For IrO2 (rutile), the strain along [001] under uniaxial stress giving a uniaxial stress of -14.66 GPa within 1.00 GPa is sought by calculation (MS-B86bl, VASP 6.6.1). Only the following settings are open for runs: -3, -1.5, +1.5 and +3 %.

Starting at +1.5 %, the result is 7.64 GPa. The value is too high. More stretching needs more tensile stress, so the search moves to -1.5 %, which gives -7.25 GPa. A straight line through the last two runs reaches the target at about -3.0 %. Nearest available setting -3 %: -14.06 GPa. That meets the target -14.66 GPa within tolerance. Search stopped after three runs.